Using PBE in GPAW, we look for the share of Ge replaced by Hf at which the lattice parameter a of Ge3N4 (Fd-3m) equals 9.113 Å to within 0.040 Å. Keep in mind that calculations can be run only at 0, 33.3, 66.7, 83.3 and 100 %, so the answer has to be one of these settings.

We start at 66.7 % and obtain 8.897 Å. This is too low, and one run does not tell us which way to go, so a second run is made at 33.3 %. It gives 8.616 Å.

Drawing a straight line through the last two results, we expect the target at about 92 %. The nearest setting we can use is 100 %, and it gives 9.098 Å. Since this is within the tolerance, we stop here.